### Finding the biaxial strain in the (110) plane that gives GaP (zinc blende) a target volume per atom

Calculations with LDA in CP2K are used to find at which biaxial strain in the (110) plane the volume per atom of GaP (zinc blende) comes to 19.69 Å³, within 0.06 Å³. The available settings are -2, -1, 0, +1 and +2 %. No other settings can be run.

We start at +2 %. The result is 20.31 Å³. So far the value is too high. We know that stretching a crystal usually gives it more volume. The search therefore moves to +1 % and obtains 20.00 Å³. Drawing a straight line through the last two results gives about 0.0 %. At 0 %, the nearest setting, the result is 19.71 Å³. This is within the tolerance, so the search ends.

All runs described above are listed here in order.

| strain (%) | volume per atom (Å³) |
|---|---|
| 2 | 20.31 |
| 1 | 20.00 |
| 0 | 19.71 |